**Selecting a crystal from crystals that contain barium by its transverse speed of sound**

A transverse speed of sound of 3.884 km/s, within 0.040 km/s, is the target. The 8 candidates are crystals that contain barium, and each is calculated individually with r2SCAN+rVV10 in VASP. The mean atomic mass of each candidate is already known and listed below.

| candidate | structure | mean atomic mass (u) |
|---|---|---|
| BaSrTi2O6 | Fm-3m | 42 |
| BaScO2F | P4/mmm | 47 |
| Ba2ScGaO4F2 | I4/mmm | 49 |
| Ba2ZrPbO6 | I4/m | 67 |
| BaZrO3 | cubic perovskite | 55 |
| Ba2NiMoO6 | Fm-3m | 53 |
| BaPbBi2 | P4/mmm | 191 |
| BaGaO2F | P4/mmm | 52 |

Within crystals that contain barium, earlier results show a trend. Those whose mean atomic mass is higher mostly have a transverse speed of sound that is lower. This trend guides which candidate is taken next. The first calculation is for Ba2NiMoO6. It yields a transverse speed of sound of 3.443 km/s. Being below the target, this calls for a candidate with a lower mean atomic mass. BaSrTi2O6, at 42 u, gives 4.677 km/s. A straight line through the last two points indicates a mean atomic mass of about 49 u, and Ba2ScGaO4F2, whose mean atomic mass of 49 u is the nearest among the rest, returns 3.654 km/s. Since the result is too low, BaScO2F is chosen next for its lower mean atomic mass of 47 u. It yields 3.904 km/s. The result meets the target of 3.884 km/s within the tolerance. This crystal is the one sought, and the search ends after four runs.